Which of 10 crystals that contain tin has an effective electron mass of 0.104 mₑ, within 0.020 mₑ? The effective electron mass is calculated with r2SCAN in the unnamed code, one candidate at a time.

Previous calculations have established the band gap of all the candidates, which are summarised in the table below.

| candidate | band gap (eV) |
|---|---|
| Si3Ge4SnC8 (Fmm2) | 1.9 |
| Mg2GeSnAs2P2 (C2) | 1.5 |
| Cs2Sn2O3 (R-3m) | 1.3 |
| Mg2GeSnAs4 (I-4) | 1.1 |
| ZrHfSn2O6 (R3m) | 3.2 |
| Ge3Sn3N8 (Cc) | 1.6 |
| Sn2CO6 (C222) | 2.4 |
| CsRbSnCl6 (F-43m) | 3.1 |
| SiGeSnO6 (P1) | 3.7 |
| SnSiO4 (P-6m2) | 3.6 |

Earlier results for crystals that contain tin show that those with a larger band gap mostly also have a larger effective electron mass, and this guides the choice among the candidates.

For Cs2Sn2O3, the first crystal examined, the result is 0.323 mₑ. The last result lies above the target, which points to a crystal with a smaller band gap. Mg2GeSnAs4, at 1.1 eV, produces 0.098 mₑ. The result identifies this crystal as the one sought, which concludes the search.